In this section I try to find which of 16 crystals of space group Pmmm that contain lead has a formation energy of −0.327 eV/atom to within 0.060 eV/atom, calculating the formation energy of one candidate after another with PBEsol in GPAW 26.7.0. Each candidate is listed below together with its mean atomic mass, which was known in advance.

| candidate | mean atomic mass (u) |
|---|---|
| Pb4SeS3 | 125 |
| Cs2Pb2Br3Cl3 | 103 |
| Cs2Pb2I2BrCl3 | 112 |
| Cs2SnPbI5Br | 131 |
| Cs2SnPbI4Br2 | 126 |
| KPbIBrCl | 98 |
| SiGePb2O8 | 54 |
| Sn2Pb2TeSe2S | 121 |
| SrSiGePbO6 | 49 |
| Rb2SnPbIBr5 | 102 |
| Pt10Si2SnPb | 167 |
| CdPbH3F3 | 47 |
| SiGeSnPbO8 | 46 |
| HgPt10Si2Pb | 172 |
| Pb8Te7S | 161 |
| Si2SnPbO8 | 43 |

Earlier results for crystals of space group Pmmm that contain lead show that those with a higher mean atomic mass mostly also have a higher formation energy, and this trend was used to guide the choice of candidates.

The search begins with Pt10Si2SnPb, for which the calculation gives −0.474 eV/atom.

This is too low, so the next candidate should have a higher mean atomic mass: HgPt10Si2Pb, with a mean atomic mass of 172 u, which gives −0.352 eV/atom.

As this falls within the allowed deviation from −0.327 eV/atom, this crystal is the one that was sought, and the search stopped here.